**Searching crystals that contain selenium for a target minimum direct gap**

The aim is to find, among 10 crystals that contain selenium, a crystal whose minimum direct gap comes to 2.135 eV within 0.060 eV. The minimum direct gap of one candidate at a time is calculated with HSE06 in VASP. The crystal structures used here had already been relaxed with PBEsol before these calculations were run.

The known mean atomic masses of the candidates are given in the table that follows.

```json
[
  {"candidate": "MgZn3CdSe5 (R3m)", "mean atomic mass (u)": 73},
  {"candidate": "Cd2HgTe2Se (I-4m2)", "mean atomic mass (u)": 127},
  {"candidate": "ZnCdSe2 (Cm)", "mean atomic mass (u)": 84},
  {"candidate": "BiSbTe2Se (C2)", "mean atomic mass (u)": 133},
  {"candidate": "PtSn3Se2S6 (C2)", "mean atomic mass (u)": 75},
  {"candidate": "ZnSe (wurtzite)", "mean atomic mass (u)": 72},
  {"candidate": "Mg4TeSe3 (P3m1)", "mean atomic mass (u)": 58},
  {"candidate": "Mg6TeSe4S (P3m1)", "mean atomic mass (u)": 52},
  {"candidate": "PdPtSe2S2 (P2_1/c)", "mean atomic mass (u)": 87},
  {"candidate": "ZnCdSeS (Pmm2)", "mean atomic mass (u)": 72}
]
```

For crystals that contain selenium, earlier results show that the mean atomic mass and the minimum direct gap mostly move in opposite directions, with a higher mean atomic mass usually meaning a smaller minimum direct gap. This pattern guided which candidates were tried. The first candidate is ZnCdSe2, which gives 1.977 eV. The value falls short, so PtSn3Se2S6 is calculated next, as its mean atomic mass of 75 u is lower. This gives 1.696 eV. With PtSn3Se2S6, the result moved the wrong way despite the rule of thumb, so other factors besides the mean atomic mass play a part. The search is continued. Since the value lies below the target, the search moves to a lower mean atomic mass and takes Mg4TeSe3 (58 u), which yields 2.583 eV. That result is too high, so the next candidate is a crystal with a higher mean atomic mass: MgZn3CdSe5, whose mean atomic mass is 73 u. It gives 2.088 eV. That result matches the target of 2.135 eV, so this crystal is the one that was sought.